To find the biaxial strain in the (0001) plane at which Mg6TeSeS4 (P3) attains a density of 2.713 g/cm³, within 0.006 g/cm³, we performed a series of PBEsol calculations with VASP 6.6.1. Since runs are possible only at -3.6, -2.4, -1.2 and 0 %, the answer is restricted to these values.

The first calculation, at −2.4 %, gives 2.766 g/cm³. It is known that stretching a crystal usually lowers its density. As the current result was too high, this pointed to −1.2 % as the next setting, and the run there gave 2.731 g/cm³. Although the change went the right way, it was too small, and the next calculation was therefore made further on, at 0 %. It yields 2.700 g/cm³. The target of 2.713 g/cm³ falls between the results obtained at −1.2 % and 0 %, which are neighbours among the available settings. Neither result is within the tolerance, however, and the search therefore found no setting. The closest is 0 %, which gave 2.700 g/cm³, while linear interpolation puts the crossing at about −0.5 %.